Question: at which pressure does CsScTl2F6 (I4/m) reach a volume per atom of 19.26 Å³, to within 0.10 Å³? The answer comes from r2SCAN calculations run in VASP. The available runs cover 0, 2, 4 and 8 GPa, and nothing in between or beyond.

At 0 GPa, the first result is 20.16 Å³.
So far the result is too high. We know that pressure lowers the volume per atom, so the search moves to 4 GPa. That run gives 18.46 Å³.
A straight line through the last two runs reaches the target at about 2.1 GPa. The nearest available setting is 2 GPa, which gives 19.20 Å³.
It is within the tolerance, so the search is done after three runs.